Calculations with LCBOP, performed in LAMMPS, were used to establish at which biaxial strain in the (001) plane the strain normal to the plane of C (diamond) came to 0.6 % within a tolerance of 0.1 %. No settings other than -2.4, -1.2, +1.2 and +2.4 % could be used for the runs.

At −1.2 %, the initial calculation yielded 0.4 %.
The current value was too low, and because a crystal that is stretched in a plane usually gets thinner across it, the search turned to the side this implied. At −2.4 % the result was 0.9 %.
Between the neighbouring settings −2.4 % and −1.2 % the value passed the target of 0.6 %, yet both results remained outside the tolerance. Setting −1.2 % gave the closest value, 0.4 %, and a straight line through the two results reached the target near −1.7 %.